The aim was to find the biaxial strain in the (001) plane at which the volume per atom of Fe3Co2Ni7 (Pmm2) came to 10.880 Å³, within 0.010 Å³. The runs used PBEsol in VASP. Only a fixed set of settings was available for the simulations: 0, +1.2, +2.4 and +3.6 %.

The first run, at +1.2 %, gave 10.687 Å³.

The value so far was too low. Since stretching a crystal usually gives it more volume, the next run used +3.6 %, which gave 10.877 Å³. This matched 10.880 Å³ closely enough, and the search was complete.